This entry determines the thickness of a film with (001) faces at which CaS (rock salt) attains a band gap of 2.47 eV, within a tolerance of 0.02 eV. The calculations use PBE and were run in FLEUR. Structural relaxation preceded these calculations and was carried out with PBEsol. The available settings are restricted to 5.6, 8.5, 11.3 and 14.1 Å, and no intermediate values can be computed.

A first calculation at 5.6 Å yields 2.68 eV. A value that is too high at the extreme setting used first confines the search to one side. Accordingly, the next run is made at 11.3 Å and gives 2.42 eV. The target lies between the results at 5.6 Å and 11.3 Å, so the next run is at 8.5 Å, between the two. It gives 2.48 eV. This value lies within the tolerance, so no further runs are needed.